Which of these 11 crystals of space group Pnnm has a maximum zone-centre phonon frequency without LO shift of 453.29 cm⁻¹, within 20.00 cm⁻¹? Each candidate is calculated in turn, with PET-OMat-S in UPET.

Candidates and their known mean atomic mass:

```
candidate  mean atomic mass (u)
OsSb2                       145
RhTe2                       119
FeHSe2                       54
CoCuGe2                      67
NiAg3                        96
FeAs2                        69
Rh2B                         72
FeTe2                       104
NiPb2                       158
RuSb2                       115
CuPtGe2                     101
```

Among crystals of space group Pnnm, earlier results link the two properties. When the mean atomic mass is higher, the maximum zone-centre phonon frequency without LO shift is mostly lower. The choice follows this. First candidate: RhTe2, giving 180.09 cm⁻¹. The result is below the target. So the next pick is Rh2B, with a lower mean atomic mass of 72 u. It gives 598.95 cm⁻¹. A straight line through the last two results puts the target at a mean atomic mass of about 88 u. Of the candidates left, NiAg3 comes nearest, at 96 u. It gives 201.77 cm⁻¹. Summary of the search. Expected range of the mean atomic mass: 72 u to 96 u. Untried candidates in that range: none. Closest result: Rh2B, with 598.95 cm⁻¹. The search ends without finding the wanted crystal.